# Search among crystals of space group I-42m for a wanted maximum zone-centre phonon frequency without LO shift

This search went through 9 crystals of space group I-42m to find one with a maximum zone-centre phonon frequency without LO shift of 775.6 cm⁻¹, within 6.0 cm⁻¹, with the maximum zone-centre phonon frequency without LO shift obtained for each candidate in turn from r2SCAN calculations in the unnamed plane-wave code.

For all candidates, the mean atomic mass was available in advance, as listed in the following table.

```
candidate,mean atomic mass (u)
MgCu2GeTe4,92
LaScAl2O6,33
KMg2InS4,41
CdAu2SiTe4,131
Cu2HgPbTe4,131
Cu2HgGeTe4,114
ZnCu2PbSe4,89
MgCd2HgSe4,96
Cu2HgSnTe4,120
```

The choice of the next candidate followed earlier results for crystals of space group I-42m, in which a higher mean atomic mass was mostly accompanied by a lower maximum zone-centre phonon frequency without LO shift. We started with CdAu2SiTe4, which gave 329.7 cm⁻¹. The value fell short of the target, so the search turned to a crystal with a lower mean atomic mass, KMg2InS4 at 41 u. The result was 333.0 cm⁻¹. The result was below the target, and we moved to a lower mean atomic mass with LaScAl2O6 (33 u), which gave 776.5 cm⁻¹. This was the crystal in question, found after three runs.